The question is at which shear strain between [0001] and [11-20] the effective hole mass of NaLiNb2O6 (R3) reaches 2.68 mₑ, within 0.01 mₑ. Calculations with PBEsol in Quantum ESPRESSO answer it. Calculations are available only at 0, +0.75, +1.5 and +2.25 %, so the answer must be chosen from these settings.

Starting at 0 % gives 2.66 mₑ. A value below the target at the extreme first setting leaves only the settings on one side. Of these, +1.5 % comes next and yields 2.73 mₑ.

A linear estimate from the last two results puts the target at about +0.43 %, so the run is made at +0.75 %, the closest setting available, and gives 2.68 mₑ. The result is within the tolerance, which ends the search after three runs.